The target is a lattice parameter b of 17.4076 Å ± 0.0500 Å for Ti3Se5S (single layer). The share of Ti replaced by W is varied and each setting is evaluated with r2SCAN in the unnamed plane-wave code. Calculations are available only at the following settings: 0, 33.3, 66.7 and 100 %.

An initial run at 100 % gives 17.0901 Å. With the first result, obtained at the end of the range, lying below the target, the remaining candidates all lie on one side. 66.7 % follows and yields 17.4199 Å.

The target of 17.4076 Å is thus reached within tolerance after two runs. An interpolated value of about 67.9 % corresponds to exactly 17.4076 Å.